## Search over biaxial strain in its plane for a target minimum direct gap of InSe (single layer)

The aim is a minimum direct gap of 1.920 eV for InSe (single layer), within 0.010 eV, and the biaxial strain in its plane needed for it is determined by calculation (LDA, GPAW 26.7.0). Calculations can be carried out only at the following settings: 0, +1, +2 and +3 %.

A first run was made at 0 %, giving 2.077 eV.

Since the first run, at an extreme setting, gave a value that was too high, the settings on one side only are left. The next run is made with +2 %, giving 1.919 eV.

The tolerance is met, so the search is ended here.